At which biaxial strain in its plane does the maximum atomic spin moment of V2TeSe3 (single layer) reach 0.97 μB, within 0.01 μB? Runs with PBEsol in FLEUR answer this. Before these calculations, all structures had been relaxed with PBE. The available settings are -2.4, -1.2, 0, +1.2 and +2.4 %. No other setting can be run.

First, 0 %: the run gives 0.95 μB.

That is too low, and one run does not show which way to go, so a second run follows at +2.4 %. It gives 0.99 μB.

Drawing a straight line through the last two results puts the target near +1.2 %. The run at +1.2 %, the nearest setting, gives 0.97 μB.

The target is met at +1.2 %, with 0.97 μB. That took three runs.